We want the biaxial strain in the (001) plane at which the volume per atom of Na5CoSO2 (P4/mmm) comes to 19.556 Å³, give or take 0.020 Å³. Calculations with MACE-MPA-0 in MACE 0.3.16 should tell us. Keep in mind that the calculations can only be done at -1.5, -1, -0.5 and 0 %.

At −1.5 %, the first result is 19.113 Å³. So far the result is too low. We know that stretching a crystal usually gives it more volume, so that points to −0.5 % as the next setting. It gives 19.398 Å³. A straight line through the last two runs reaches the target at about +0.05 %. The nearest available setting is 0 %, which gives 19.543 Å³. The search ends here, since this is within the tolerance. Total: three runs.